# Which of the crystals that contain magnesium has the wanted band gap

We are looking for a crystal among 8 crystals that contain magnesium whose band gap is 1.407 eV, give or take 0.100 eV. Each candidate is calculated separately with AM05 in Quantum ESPRESSO 7.5. We already know the mean atomic mass of all candidates. Here it is:

```
candidate         mean atomic mass (u)
MgCdS2 (P3m1)                     50.2
MgHgTe2 (I-42d)                  120.0
MgHgS2 (P3m1)                     72.3
LiMgOs2O6 (R32)                   50.8
MgZnS2 (P3m1)                     38.5
MgTl (CsCl type)                 114.3
MgZn3Se4 (P3m1)                   67.0
Y2MgO4 (I4/mmm)                   38.0
```

Earlier results for crystals that contain magnesium show that those with a higher mean atomic mass mostly have a smaller band gap. We use this to guide the choice.

1. Our first candidate, MgCdS2, gives a band gap of 1.928 eV.
2. To bring the result down, we choose MgZn3Se4, whose mean atomic mass of 67.0 u is higher. Its result is 1.446 eV.

This is the crystal we were looking for, so the search stops here.